Calculations with r2SCAN in VASP 6.6.1 are run on one candidate at a time to find which of 17 crystals that contain gallium has a band gap of 1.253 eV, within 0.100 eV.

Earlier calculations supply the mean nearest-neighbour distance of the candidates, and the table below gathers these values.

\begin{tabular}{lr}
\hline
candidate & mean nearest-neighbour distance (Å) \\
\hline
Sc2ZnGa (P4/mmm) & 2.89 \\
AlGaCu2Se2S2 (C2) & 2.32 \\
Al3GaSbAs3 (Amm2) & 2.49 \\
AlGa2Sb3 (Pm) & 2.66 \\
AlGaTe3 (C2/m) & 2.66 \\
AlGaRh2 (R-3m) & 2.57 \\
GaIn2Sb3 (P3m1) & 2.75 \\
AlGa3In4N8 (P3m1) & 2.01 \\
Al3Ga3As2N4 (Pmm2) & 2.03 \\
AlGa2InS6 (R3) & 2.40 \\
Mn2Ga (I4/mmm) & 2.41 \\
GaBN2 (P-4m2) & 1.71 \\
GaB2As3 (Imm2) & 2.14 \\
Al3GaB2N6 (P31m) & 1.71 \\
ScAl2GaN4 (P4/mmm) & 2.04 \\
AlGa3SbP5 (R3m) & 2.39 \\
Ga4SbP3 (Amm2) & 2.40 \\
\hline
\end{tabular}

In earlier results for crystals that contain gallium, a smaller band gap mostly appears together with a larger mean nearest-neighbour distance, and the search used this relation to decide which candidates to calculate.

The search begins with AlGa3SbP5, and the calculation gives 0.000 eV.

Being below the target, this calls for a smaller mean nearest-neighbour distance. The next candidate is therefore ScAl2GaN4, whose mean nearest-neighbour distance of 2.04 Å leads to 1.231 eV.

This crystal is therefore the one the search was looking for, found after two runs.